We looked for a minimum direct gap of 2.3 eV, within 0.1 eV, among 14 crystals of space group P3m1. One candidate at a time was calculated with LDA in GPAW 26.7.0.

The mean atomic mass of each candidate is already known and is listed below.

```
candidate   mean atomic mass (u)
Ga4TeSe3                      80
Zn3HgSeS3                     71
MgZn2S3                       42
Al2GaSb2P                     66
MgCdS2                        50
MgCd2S3                       58
Y2AlInN4                      47
Be2AsI                        55
Si3GeO8                       24
LaScO3                        46
MgZnCd2Se4                    79
Mg5HgTe6                      91
Al6SbAs5                      55
MgZn3Cd2O6                    45
```

In earlier results for crystals of space group P3m1, crystals whose mean atomic mass is higher mostly have a smaller minimum direct gap. We rely on this trend when selecting candidates.

1. The first calculation, for Al2GaSb2P, gave 0.2 eV.
2. Since the value was below the target, we chose a crystal with a lower mean atomic mass. The choice was MgZn2S3, at 42 u, which gave 2.3 eV.

It is therefore the crystal that was looked for. The search required two runs.